Calculations with PBEsol in FLEUR, made for one candidate at a time, are used to identify which of 12 crystals that contain arsenic has a degree of spin polarisation near the Fermi level of 88.25 %, within 3.00 %. Before these calculations, all structures had been relaxed using PBE.

Known values of the mean atomic mass for all candidates appear in the table below.

| candidate | mean atomic mass (u) |
|---|---|
| GdYAs2 (R-3m) | 99.00 |
| VCrAs2 (P-3m1) | 63.20 |
| ErAs (rock salt) | 121.09 |
| MnCoSb2As2 (Pm) | 84.54 |
| HoAs (rock salt) | 119.93 |
| CrAs (NiAs type) | 63.46 |
| NdPd2As2 (I4/mmm) | 101.38 |
| Fe2As (P4/nmm) | 62.20 |
| TiInAs2 (P3m1) | 78.13 |
| MnCoAs2 (Pmn2_1) | 65.93 |
| MnAs (NiAs type) | 64.93 |
| FeAs (NiAs type) | 65.38 |

Earlier results for crystals that contain arsenic show that those with a higher mean atomic mass mostly have a higher degree of spin polarisation near the Fermi level, and this guides the choice. As a starting point, Fe2As is calculated, giving a degree of spin polarisation near the Fermi level of 71.75 %. Because the last result is too low, TiInAs2 is chosen next for its higher mean atomic mass, 78.13 u. It yields 36.05 %. Contrary to the rule of thumb, TiInAs2 gives a value further from the target, which shows that the mean atomic mass is not the only factor. Further candidates are calculated. Since the result falls short of the target, the next candidate is HoAs, with a higher mean atomic mass of 119.93 u. Its result is 97.27 %. The value is above the target. Moving to a lower mean atomic mass, the search turns to NdPd2As2 (101.38 u), which gives 89.23 %. This crystal is therefore the one sought, and the search ends.